This workflow searches for the biaxial strain in the (10-10) plane that brings the mean nearest-neighbour distance of SiO2 (P6_222) to 1.621 Å (tolerance 0.001 Å). Each run is a PBEsol calculation in VASP. Only the settings -2.4, -1.2, 0, +1.2 and +2.4 % are available for runs in this workflow.

The search begins with a run at 0 %. The result is 1.617 Å.

Because stretching a crystal usually moves its atoms apart and the current value is too low, the workflow selects +1.2 % as the next setting. It returns 1.621 Å.

The run at +1.2 % gives 1.621 Å, which is close enough to 1.621 Å. In total, two runs were needed.